Which of 10 films that contain aluminium has a band gap of 2.53 eV, within 0.10 eV? The band gap is calculated with LDA in CP2K, one candidate at a time. Table: mean nearest-neighbour distance for each candidate, taken from earlier calculations.

| candidate | crystal structure | film | mean nearest-neighbour distance (Å) |
|---|---|---|---|
| Al3Ni(010) | C2/m | 6.9 Å | 2.492 |
| AlGa2As3(010) | Imm2 | 18.1 Å | 2.423 |
| Al2PN(11-20) | P3m1 | 3.5 Å | 1.891 |
| AlIn2P3(010) | Cc | 7.0 Å | 2.384 |
| Al2Ni(100) | C2/m | 6.4 Å | 2.499 |
| AlP(10-10) | wurtzite | 13.4 Å | 2.314 |
| Ti2AlMo(110) | Heusler | 4.4 Å | 2.552 |
| La2Al6CoCu(100) | – | 8 Å, Co at the surface | 2.527 |
| Al2O3(001) | C2/m | 10.9 Å | 1.747 |
| GaAlN2(11-20) | P3m1 | 4.8 Å | 1.825 |

Earlier results for films that contain aluminium show that those with a larger mean nearest-neighbour distance mostly have a smaller band gap. This guides the choice of the next candidate.

The calculation for Al2Ni(100), the first candidate, gives 0.00 eV.

Too low, so we move to a smaller mean nearest-neighbour distance. For GaAlN2(11-20), with 1.825 Å, the result is 1.63 eV.

The result is too low. With a smaller mean nearest-neighbour distance of 1.747 Å, Al2O3(001) is next and gives 2.96 eV.

Outcome of the search: no crystal found. The guiding rule, applied to the data collected, narrows the mean nearest-neighbour distance of the wanted crystal to the range from 1.747 Å to 1.825 Å. No candidate left untried has a mean nearest-neighbour distance inside it. Closest so far: Al2O3(001), at 2.96 eV.